Looking among crystals that contain aluminium for one with a given formation energy

To find a crystal among 11 crystals that contain aluminium with a formation energy of -0.6118 eV/atom (within 0.0400 eV/atom), I calculated candidates one at a time using PET-MAD-S 1.6 in UPET.

Here is the volume per atom for each candidate, taken from earlier calculations:

```
candidate             volume per atom (Å³)
Al6PN5 (P3m1)                        11.68
YSc4AlN6 (C2/m)                      11.43
Al3In2AsP4 (R3m)                     23.02
Nb6AlSiC4 (P-6m2)                    13.30
TiAlRu2 (Heusler)                    13.87
Al3Ga2As4P (I-4m2)                   22.40
Al2Pd (antifluorite)                 17.26
Ti4AlInN2 (P-6m2)                    13.78
AlGaAu6F12 (R-3m)                    13.99
Al6InAs6P (Imm2)                     23.28
AlAuS3 (Cc)                          20.45
```

Among crystals that contain aluminium, a larger volume per atom mostly goes with a higher formation energy, at least in earlier results. That is a useful guide here. Starting with YSc4AlN6, the result is -1.9502 eV/atom. With the last result too low, Al6InAs6P follows (volume per atom 23.28 Å³, which is larger), and it gives -0.5881 eV/atom. It falls within the tolerance, so the crystal has been found.